## Screening crystals of space group C2 for a target band gap

I am looking for a crystal among 17 crystals of space group C2 whose band gap is 4.5 eV, give or take 0.2 eV. Each candidate is calculated separately with PBE in SIESTA 5.4.2. The crystal structures were relaxed beforehand with r2SCAN.

Known values of the mean atomic mass for all candidates:

| candidate | mean atomic mass (u) |
|---|---|
| Ga3InHg2Se8 | 96.92 |
| GaIn3Hg2Se8 | 103.37 |
| Zr3Hf2VN6 | 63.80 |
| Nb4AsP3 | 67.43 |
| ScInSi2O7 | 29.81 |
| Sc2AlInSi4O14 | 25.82 |
| Nb4AsN3 | 61.07 |
| ScAlSi2O7 | 21.83 |
| LuScSi2O7 | 35.28 |
| Hf3Ge3N8 | 61.82 |
| Si5SnC6 | 27.60 |
| LuInSi2O7 | 41.63 |
| Cd2Sn2AsP3 | 78.76 |
| Nb4As3N | 76.30 |
| LuYSi2O7 | 39.28 |
| Ge3Sn3N8 | 49.01 |
| RhRu | 101.99 |

Earlier results for crystals of space group C2 show that those with a higher mean atomic mass mostly have a smaller band gap. This relation guides the choice among the candidates.

First run: Hf3Ge3N8, giving 1.8 eV.

The value lies below the target, which points to a lower mean atomic mass. The next candidate is ScAlSi2O7, with 21.83 u, and it yields 4.5 eV.

This crystal meets the criterion, so I stopped after two runs.